This example shows how to search for the share of Cd replaced by Hg that brings the volume per atom of Cd5Te4Se (I-4) to 34.22 Å³, within 0.02 Å³. Each run is a PET-MAD-S 1.6 calculation in UPET. Runs are possible at 0, 20, 60, 80 and 100 %, and at no other settings in between or beyond these.

A first run at 0 % returns 33.88 Å³. Our first run sat at one end of the range of settings, and the value it gave was too low. The only way forward is towards the other end, so we try 20 % next and obtain 33.97 Å³. The last two runs define a straight line, which crosses the target near 76 %. The closest setting on offer is 80 %. It gives 34.22 Å³. That is close enough to the target of 34.22 Å³, and we can stop.

The runs discussed above are collected in the table below, in the order in which they were carried out.

```
share replaced (%)  volume per atom (Å³)
0                                  33.88
20                                 33.97
80                                 34.22
```